# Choice of share of S replaced by Se for a target electron affinity of TiS2 (single layer)

The aim is to find the share of S replaced by Se at which the electron affinity of TiS2 (single layer) reaches 5.857 eV, within 0.020 eV. Calculations with r2SCAN in VASP are used. All structures had been relaxed with PBE before these calculations. Runs can be made at 0, 25, 50, 75 and 100 % and at no other settings.

Starting at 75 %, the result is 5.695 eV.

Since the value is too low and one point gives no direction, 100 % is tried next, giving 5.600 eV.

A straight line through the last two runs reaches the target at about 32 %. The nearest available setting, 25 %, gives 5.863 eV.

With the target of 5.857 eV met within tolerance, no further run is needed. The search took three runs.